We wanted to find the biaxial strain in the (001) plane at which Li2CuSb (F-43m) had a maximum zone-centre phonon frequency without LO shift of 361.6 cm⁻¹, give or take 0.5 cm⁻¹. For that we ran PBEsol in VASP. Only the settings -1, 0, +1 and +2 % are admissible for the calculations.

The first run, at 0 %, gave 366.8 cm⁻¹. Since the result was too high and one run said nothing about the direction, the next run went at +2 %. It came out at 361.8 cm⁻¹. This was close enough to 361.6 cm⁻¹, so no further runs were needed.